# Finding the pressure that gives Ni6Si2Ge (P-6) a target volume per atom

Target: a volume per atom of 10.25 Å³ ± 0.05 Å³ for Ni6Si2Ge (P-6). The setting varied is pressure, and each run is a PBEsol calculation in the unnamed code. The available settings are limited to 0, 5, 10, 15 and 20 GPa.

The search begins at 0 GPa, which yields 11.00 Å³. The value so far is too high. Since pressure lowers the volume per atom, the next run used 10 GPa, which gave 10.49 Å³.

A straight line through the last two runs reaches the target at about 14.7 GPa. The nearest available setting is 15 GPa, which gives 10.28 Å³. This is within the tolerance of the target, so the search ends here.